The question is which biaxial strain in the (0001) plane gives Cd2TeSe (R3m) a mean nearest-neighbour distance of 2.6822 Å, with a tolerance of 0.0020 Å. Runs with PET-MAD-S 1.6+D3(BJ) in UPET 0.3.1 settle it. The setting must come from the list -2, -1, 0, +1 and +2 %, as these are the only values at which a run is possible.

The first run, at 0 %, gives 2.6904 Å. So far the value is too high. Given that stretching a crystal usually moves its atoms apart, the search turns to −1 %, where the calculation yields 2.6811 Å. With this value inside the tolerance, the search stops. It takes two runs in all. Interpolation places the setting for exactly 2.6822 Å at about −0.88 %.